Using MACE and MACE-MPA-0+D3(BJ), the change in volume per atom of 14 point defects in crystals that contain mercury is calculated candidate by candidate until one reaches 1.93 % within 0.20 %. Before starting, we collect the distance to the site's neighbours of each candidate from earlier calculations in a table.

```
candidate      crystal structure                                                             defect  mean distance to neighbours (Å)
Cd4Hg2SeS5                  P3m1                                         Al-doped, cell of 36 atoms                             2.37
Zn2CdHgTe2Se2                 Pm                                                           12.5% Sb                             2.95
Zn5HgSe3S3                  P3m1                                                           6.67% Al                             2.41
HgS                       P3_221                                         Te-doped, cell of 24 atoms                             2.67
Zn4HgTe5                     R3m                                                           8.33% Al                             2.65
Cd2HgS3                    I-4m2                                         Cu-doped, cell of 30 atoms                             2.29
CdHgI2Br2                  P-4m2                                          S-doped, cell of 24 atoms                             2.44
HgSe                      P3_221                                         Cl-doped, cell of 24 atoms                             2.75
CdHgS2                        Cm                                                           8.33% Cl                             2.79
Cd5HgTe4Se2                 P3m1                                         Cl-doped, cell of 36 atoms                             2.89
CdHgBr4                    P-4m2  Ag-doped, +2% biaxial strain in the (001) plane, cell of 24 atoms                             2.67
Zn2HgSeS2                   P3m1                                                           16.7% Al                             2.36
Cd2HgTe3                   I-4m2                                          P-doped, cell of 30 atoms                             2.50
GaHgSbTe                     R3m                                                           6.25% Se                             2.67
```

Here we rely on earlier results for point defects in crystals that contain mercury, in which a larger distance to the site's neighbours mostly goes together with a larger change in volume per atom. The first candidate is Cl-doped HgSe, whose change in volume per atom comes out as 0.35 %. To bring the value up, the next candidate has a larger distance to the site's neighbours: Zn2CdHgTe2Se2 with 12.5% Sb (2.95 Å). It returns 1.89 %. With this crystal the search ends after two runs.